Tuning the lattice parameter c of LiNbS2 (P6_3/mmc) by pressure

For LiNbS2 (P6_3/mmc), the pressure is sought that gives a lattice parameter c of 12.8775 Å to within 0.0200 Å. Each setting is evaluated with MACE-MPA-0 in MACE 0.3.16. Runs can be carried out at 0, 2, 4 and 8 GPa, and at no other settings.

For the first run, at 0 GPa, the value obtained is 13.1389 Å. It is known that pressure usually shortens the lattice parameters. With the current value too high, the search therefore continues at 4 GPa, where the result is 12.8673 Å. This lies within the tolerance, and the search ends.